At which biaxial strain in the (0001) plane does In2SeS (P-6m2) reach a strain normal to the plane of -1.46 %, within 0.10 %? We answer that by running rev-vdW-DF2 calculations in VASP. The runs are limited to -2, -1, +1 and +2 %, with nothing in between.

First try: -1 %, which gives 0.69 %. We know that a crystal that is stretched in a plane usually gets thinner across it. With the current value too high, the sensible next step is +1 %, and that gives -0.74 %.

The linear estimate from the last two runs puts the target at about +2.0 %. At +2 %, the nearest option, we get -1.48 %. This result meets the target within the tolerance, and with three runs made, we're finished.